Which of these 14 crystals that contain nitrogen has a basal-plane phonon-limited electron mobility at 300 K of 237.51 cm²/(V s), within 30.00 cm²/(V s)? To find out, I calculate the basal-plane phonon-limited electron mobility at 300 K for one candidate at a time with PBEsol in Quantum ESPRESSO. The mobility also draws on other calculations: HSE06 bands from VASP, and GGA electron–phonon couplings from Quantum ESPRESSO. Earlier calculations give the effective electron mass for every candidate, as follows:

| candidate | structure | electron mass (mₑ) |
|---|---|---|
| AlBN2 | R3m | 0.419 |
| Al2GaN3 | P3m1 | 0.280 |
| ScAl2GaN4 | P-42m | 0.311 |
| YScAlN3 | P3m1 | 0.320 |
| Al2InN3 | P3m1 | 0.196 |
| Y2InN3 | P-3m1 | 0.416 |
| AgPN2 | I-42d | 0.457 |
| LiPN2 | I-42d | 0.444 |
| GaN | wurtzite | 0.171 |
| Al2InBN4 | P-42m | 0.271 |
| Li2ZrN2 | P-3m1 | 0.706 |
| ZnSiN2 | R3m | 0.227 |
| Al2GaBN4 | I-42m | 0.385 |
| AlB2PN2 | I-4m2 | 0.333 |

What helps here is that, for crystals that contain nitrogen, earlier results show a larger effective electron mass mostly going with a lower basal-plane phonon-limited electron mobility at 300 K. I picked candidates on that basis.

The first calculation, for LiPN2, gave 281.07 cm²/(V s).

That is too high, so the next candidate has a larger effective electron mass: AgPN2, with 0.457 mₑ. It gave 242.47 cm²/(V s).

Since that is close enough to 237.51 cm²/(V s), this crystal is the one the search was meant to find, and the search ends after two runs.